### Finding the pressure at which Fe2Ni3Pt3 (Cmmm) reaches a target mean nearest-neighbour distance

Using PBE in VASP 6.6.1, we search for the pressure at which the mean nearest-neighbour distance of Fe2Ni3Pt3 (Cmmm) equals 2.553 Å to within 0.003 Å. We should keep in mind that runs are possible only at 0, 5, 10, 15 and 20 GPa.

We begin at 0 GPa, where the calculation yields 2.600 Å.

To correct a value that is too high, we use the fact that pressure usually brings the atoms closer together. It points to 10 GPa as the next setting, for which we find 2.560 Å.

The direction was right and the step too short, so we continue to 15 GPa and find 2.544 Å.

The neighbouring settings 10 GPa and 15 GPa give results on either side of the target of 2.553 Å, yet neither falls within the tolerance. The closer of the two is 10 GPa, with 2.560 Å, and a straight line between the two results would reach the target at about 12.2 GPa.